### Adjusting biaxial strain in the (0001) plane to reach a chosen in-plane stress in Si13Ge (R3m)

For Si13Ge (R3m), I searched for the biaxial strain in the (0001) plane that brings the in-plane stress to 2.009 GPa ± 0.400 GPa. All runs used Tersoff in LAMMPS 22 Jul 2025. Only the settings -2, -1, +1 and +2 % are open to me for calculations.

The first run, at +2 %, gave 4.012 GPa.

The value so far is too high. Since more stretching needs more tensile stress, I moved to -1 %, which gave -2.168 GPa.

A straight line through the last two runs reaches the target at about +1.0 %. The nearest available setting is +1 %, which gave 2.064 GPa.

The result lies within the tolerance of the target, so no further runs are needed.